BAsO4 (I-4): setting the in-plane stress by biaxial strain in the (110) plane

This brief seeks the biaxial strain in the (110) plane that brings the in-plane stress of BAsO4 (I-4) to −1.78 GPa within 0.20 GPa, using PET-OMat-S in UPET. The available settings are limited to -1.5, -0.75, +0.75 and +1.5 %.

First run: 0.90 GPa at +0.75 %.

The value so far is too high. Since more stretching needs more tensile stress, the next setting is −1.5 %, which gives −1.84 GPa. That meets the target of −1.78 GPa within the tolerance, and the search stops after two runs.